### Which of the films that contain lead has the wanted electron affinity?

The goal here is to find, among 12 films that contain lead, a crystal with an electron affinity of 2.182 eV, within 0.030 eV. Each candidate is calculated separately with PBE in VASP.

We start from the band gap of each candidate, which earlier calculations have already provided:

| candidate | crystal structure | film | band gap (eV) |
|---|---|---|---|
| Pb2SeS(11-20) | P3m1 | 7.6 Å | 1.656 |
| Pb5Se2S3(100) | Imm2 | 6.4 Å | 0.717 |
| Sn2Pb3Se3S2(11-20) | R-3m | 8.6 Å | 1.037 |
| PbSe(110) | rock salt | 8.7 Å | 1.148 |
| Pb3SeS2(110) | I4/mmm | 9.1 Å | 0.871 |
| Pb5SeS4(100) | Immm | 8.6 Å | 1.211 |
| CdPbSeS(11-20) | R3m | 6.3 Å | 1.651 |
| SrPbTe2(11-20) | R-3m | 9.4 Å | 1.621 |
| Sn4PbTe4Se(100) | I4mm | 4.5 Å | 0.985 |
| SnPb4Se5(11-20) | R-3m | 8.7 Å | 0.947 |
| PbF2(001) | Pnma | 7.8 Å | 4.411 |
| Cs2PbCl6(111) | Fm-3m | 18.8 Å | 1.490 |

Earlier results for films that contain lead show that those with a larger band gap mostly have a smaller electron affinity. We use this to guide the choice of the next candidate. A first calculation for Pb3SeS2(110) gives 3.619 eV. That is too high. Moving to a larger band gap, we take Pb2SeS(11-20), whose band gap is 1.656 eV. Its result is 3.010 eV. The value lies above the target. We therefore choose a crystal with a larger band gap, namely PbF2(001) (4.411 eV), which gives 2.193 eV. This result meets the tolerance, so this crystal is the one we wanted.